Locating a crystal with a chosen effective electron mass among crystals of two elements

Aim of this experiment: find, among 8 crystals of two elements, one with an effective electron mass of 0.79 mₑ (tolerance 0.02 mₑ). Method: LAK in VASP, one candidate after the other. Structural relaxation was done beforehand, with r2SCAN.

We begin from values obtained in earlier calculations. The minimum direct gap of each candidate is shown below.

```
candidate,minimum direct gap (eV)
SiO2 (P6_3/mmc),5.59
HfO2 (P4_2/mnm),4.68
Si5Sn3 (Pm),0.85
ZrO2 (C2/m),5.27
P2Se5 (Fdd2),1.09
Y2Se3 (Immm),2.43
P2S5 (Fdd2),2.07
SnO2 (Fd-3m),2.73
```

Among crystals of two elements, a larger minimum direct gap mostly goes with a larger effective electron mass, as earlier results show. We use this to choose which candidate to calculate.

1. For Si5Sn3, the first candidate, the effective electron mass is 0.23 mₑ.
2. We are below the target and go to a larger minimum direct gap: the calculation for Y2Se3, with a minimum direct gap of 2.43 eV, yields 0.46 mₑ.
3. Linear estimate from the last two points: a minimum direct gap of about 4.70 eV. The closest remaining candidate is HfO2, at 4.68 eV, and it yields 0.78 mₑ.

This value matches the target of 0.79 mₑ, so the crystal is the one sought, and we stop here.